Screening crystals that contain nitrogen for a wanted minimum direct gap

Among 10 crystals that contain nitrogen, the goal is a minimum direct gap of 2.7 eV, within 0.1 eV. Candidates are calculated individually with LDA using Quantum ESPRESSO. For the structures themselves, a relaxation with r2SCAN was done first, and these calculations start from it. Each candidate's mean atomic mass is known beforehand and shown below.

| candidate | structure | mean atomic mass (u) |
|---|---|---|
| Y2In3N5 | Immm | 59.2 |
| Al3In5N8 | C2/m | 47.9 |
| B3P2N | Cmc2_1 | 18.1 |
| ScInN2 | Pmc2_1 | 46.9 |
| Ge3Sn3N8 | P-6 | 49.0 |
| YScGa2N4 | P4mm | 41.2 |
| YScAlN3 | Imm2 | 33.8 |
| MgSiGeSnN4 | Cm | 37.5 |
| Ba2H3NO6 | P-62m | 32.3 |
| SrCN2 | R-3m | 31.9 |

For crystals that contain nitrogen, earlier results show that those with a higher mean atomic mass mostly have a smaller minimum direct gap. That helps decide which candidate to try next. I started with Ge3Sn3N8, whose minimum direct gap comes out as 0.7 eV. Too low, so the next choice is Ba2H3NO6, whose mean atomic mass is lower at 32.3 u. The result is 2.7 eV. With this result the crystal counts as a match for 2.7 eV, and no further candidates need to be checked.